**Finding the right strain along [001] under uniaxial stress for the maximum zone-centre phonon frequency without LO shift of NaSr2SiI (P4mm)**

The question was at which strain along [001] under uniaxial stress the maximum zone-centre phonon frequency without LO shift of NaSr2SiI (P4mm) reaches 258.73 cm⁻¹, to within 3.00 cm⁻¹. I've tried to answer it with PBEsol calculations in VASP 6.6.1. The set-up only allows runs at -2, -1, 0, +1 and +2 %, so I can't check any intermediate values.

I started at 0 %, which gave 278.63 cm⁻¹. Since the result is above the target and one run says nothing about the direction, I ran a second calculation at +1 %, which came to 264.91 cm⁻¹. The last step helped but fell short, so the next run went further, to +2 %. The result was 251.17 cm⁻¹. None of the available settings gets within the tolerance. The target of 258.73 cm⁻¹ sits between the results for +1 % and +2 %, adjacent settings, and the better of them is +1 % with 264.91 cm⁻¹. A linear interpolation suggests the target would be reached at about +1.4 %.